### Which of the films that contain aluminium reaches the wanted electron affinity

The goal is to find, among 8 films that contain aluminium, one with an electron affinity of 3.25 eV ± 0.06 eV. Each candidate is calculated with PBEsol in GPAW with local orbitals. The geometries used here were relaxed with PBE in a separate step. Known values of band gap from earlier calculations are collected here for all candidates.

```
candidate            crystal structure                    film  band gap (eV)
Al2AsP(010)                         Cm                   6.0 Å          0.280
Al5Ga3B2N10(11-20)                   –   8 Å, B at the surface          2.106
Sc2Al5Ga3N10(11-20)                  –  8 Å, Sc at the surface          2.298
Al2SbAs(11-20)                    P3m1                   4.2 Å          1.703
GaAlN2(11-20)                        –  8 Å, Ga at the surface          2.044
Al5Ga3In2N10(11-20)                  –  8 Å, In at the surface          1.254
AlGa2As2P(11-20)                  P3m1                   6.0 Å          0.385
AlGaInAs3(010)                    Imm2                   4.2 Å          1.401
```

For films that contain aluminium, earlier results link a larger band gap to a smaller electron affinity in most cases. This trend guides which candidate is tried next.

We start with GaAlN2(11-20). Its electron affinity comes out as 3.74 eV. That is too high, so a crystal with a larger band gap comes next: Sc2Al5Ga3N10(11-20), with a band gap of 2.298 eV. It gives 2.12 eV. A linear estimate from the last two results points to a band gap near 2.121 eV. The closest remaining candidate is Al5Ga3B2N10(11-20), at 2.106 eV, with a result of 3.27 eV. The search therefore ends here, with this crystal as the one sought.